We look among 11 crystals of space group R-3m for one with a bulk modulus of 67.6 GPa, within 10.0 GPa. The bulk modulus is calculated with SevenNet-l3i5 in SevenNet 0.13.0, one candidate after another.

Earlier calculations provide the mean nearest-neighbour distance of every candidate. These values are collected in the following table.

\begin{tabular}{lr}
\hline
candidate & mean nearest-neighbour distance (Å) \\
\hline
HfTi4N5 & 2.149 \\
Hf2Ti6C5 & 2.144 \\
Li6SeC & 2.265 \\
In2AuPtGe2 & 2.717 \\
Ge3Sn3N8 & 2.007 \\
Na2HCl & 2.651 \\
Eu2TeSe & 3.153 \\
NiRuGe4 & 2.473 \\
CuIr & 2.666 \\
MgGeO2 & 2.202 \\
TaCrC2 & 2.117 \\
\hline
\end{tabular}

Among crystals of space group R-3m, a larger mean nearest-neighbour distance mostly goes with a lower bulk modulus, as earlier results show. This tells us which candidates to try first.

1. Our first calculation is for CuIr, and the result is 244.2 GPa.
2. Too high. Following the rule of thumb, we move to a larger mean nearest-neighbour distance and calculate Eu2TeSe (3.153 Å), which gives 28.6 GPa.
3. To raise the value, the next candidate is In2AuPtGe2, with a smaller mean nearest-neighbour distance, namely 2.717 Å. Its result is 64.4 GPa.

This crystal therefore meets the target of 67.6 GPa within the tolerance, and the search ends after three runs.